For MgZn3Se4 (P3m1), we ask which biaxial strain in the (0001) plane gives a mean nearest-neighbour distance of 2.4993 Å, with a tolerance of 0.0010 Å, and answer it with PBE runs in VASP 6.6.1. Runs can be performed at 0, +1.5, +3 and +4.5 %, but not at any intermediate setting.

A first run at 0 % gives 2.4954 Å.

The value we have is too low, and stretching a crystal usually moves its atoms apart. This places the next run at +3 %, which returns 2.5094 Å.

The last two runs suggest, on a straight line, a setting of about +0.8 %. We use +1.5 % and get 2.5029 Å.

No available setting meets the tolerance. The neighbours 0 % and +1.5 % bracket the target of 2.4993 Å, and +1.5 % comes closest at 2.5029 Å. Linear interpolation puts the target near +0.8 %.